Among 11 crystals that contain carbon, which one has a density of 12.350 g/cm³, to within 0.300 g/cm³? Each candidate is calculated in turn with PBE, using CP2K. For every candidate, the mean atomic mass is already known and is given in the following table.

| candidate | mean atomic mass (u) |
|---|---|
| SiC (WC type) | 20.05 |
| NbCrC2 (P4/mmm) | 42.23 |
| Hf2Ti2WC5 (R3m) | 69.66 |
| Sr2ZrAs4C (C2/m) | 72.27 |
| Ta3NbC4 (Pmm2) | 85.47 |
| ZrHf2CN2 (I4/mmm) | 81.37 |
| ScAl3C3 (P6_3/mmc) | 23.13 |
| Si3Ge3SnC (R3m) | 54.11 |
| NbSi3Ge3C (R3m) | 50.88 |
| Si2SnC3 (Imm2) | 35.15 |
| Si2GeC (Cm) | 35.20 |

Previous work on crystals that contain carbon shows that a higher mean atomic mass mostly comes with a higher density, which gives us a sensible order in which to try the candidates.

First, NbCrC2 is calculated, giving a density of 6.800 g/cm³. The result is below the target, so we move to a crystal with a higher mean atomic mass. We choose ZrHf2CN2 (81.37 u), which gives 11.242 g/cm³. To bring the value up, we pick a crystal with a higher mean atomic mass: Ta3NbC4, at 85.47 u. This gives 12.345 g/cm³. The target of 12.350 g/cm³ is met within the tolerance, so this is the crystal we wanted.